The band gap of crystals that contain indium: a search for a given value

Among 10 crystals that contain indium, a crystal with a band gap of 3.595 eV, within 0.100 eV, was sought. Candidates were calculated one after another with r2SCAN0 in VASP. Prior to these calculations, PBEsol had been used to relax the crystal structures. The following table lists the known mean atomic mass of each candidate.

| candidate | structure | mean atomic mass (u) |
|---|---|---|
| GaIn3Cu4O8 | P2/m | 50 |
| GaInAs2 | P-4m2 | 84 |
| GaIn3N4 | P-43m | 59 |
| AlInSbAs | Pmm2 | 85 |
| ScInN2 | R3m | 47 |
| InAlN2 | Pmc2_1 | 42 |
| AlInSbAs | Ima2 | 85 |
| InP | zinc blende | 73 |
| ScInN2 | R-3m | 47 |
| MgAlInO4 | R3m | 33 |

Among crystals that contain indium, earlier results had shown that a higher mean atomic mass was mostly accompanied by a smaller band gap. I used this to choose the next candidate.

First, InP was calculated, with a result of 2.385 eV.

The result was too low. A candidate with a lower mean atomic mass was therefore chosen, GaIn3Cu4O8 at 50 u, and it gave 2.756 eV.

As the result lay below the target, MgAlInO4 was taken next for its lower mean atomic mass of 33 u, and it gave 5.472 eV.

As the result lay above the target, ScInN2 (R3m) was taken next for its higher mean atomic mass of 47 u, and it gave 3.256 eV.

Since the result was too low, the next candidate was chosen with a lower mean atomic mass. This was InAlN2 (42 u), which gave 3.562 eV.

With this result the crystal being looked for had been found, after five runs.